**Pressure required for a given maximum zone-centre phonon frequency without LO shift of Sc3InN4 (Pm-3m)**

Calculations with LDA in the unnamed plane-wave code are used to find the pressure that gives Sc3InN4 (Pm-3m) a maximum zone-centre phonon frequency without LO shift of 596 cm⁻¹, with a tolerance of 3 cm⁻¹. Runs are available at 0, 5, 10, 15 and 20 GPa and at no intermediate or further settings.

A first run at 0 GPa results in 545 cm⁻¹.
With the first run at the edge of the range giving too low a value, the search could only move in one direction. 5 GPa was therefore used next and gave 562 cm⁻¹.
The straight line through the two most recent results crosses the target at about 15.0 GPa. At 15 GPa, the nearest setting available, the result is 596 cm⁻¹.
This is within the tolerance, so the search ends after three runs.